## Matching a required band gap within a set of crystals that contain selenium

This record covers a search among 10 crystals that contain selenium for a band gap of 0.58 eV within 0.05 eV. The band gap of each candidate was calculated individually, using PBEsol+D3 in SIESTA 5.4.2. Values of formation energy for all candidates, taken from previous calculations, were as follows.

```
candidate,structure,formation energy (eV/atom)
AlGaTl2Se4,I-42m,-0.6840
Mg2HgTe2Se,I-4m2,-0.6726
Mg3Cd4Te6Se,Cm,-0.4981
Zn3Te2Se,P3m1,-0.2994
Ga4Se3S,P3m1,-0.6414
Zn2TeSe,P3m1,-0.3386
Zn2SeS,Cm,-0.6749
Ga2TeSe,P3m1,-0.4279
MgCdSe2,I-42d,-0.8993
CdCu2SiSe2S2,Fmm2,-0.4468
```

Earlier results for crystals that contain selenium showed that those with a higher formation energy mostly had a smaller band gap. This trend was used to choose the next candidate. Mg3Cd4Te6Se was calculated first. Its band gap came out at 1.43 eV. Since the value exceeded the target, Zn2TeSe was chosen for its higher formation energy of -0.3386 eV/atom. The result was 0.61 eV. This crystal matched the requirement, and the search ended after two runs.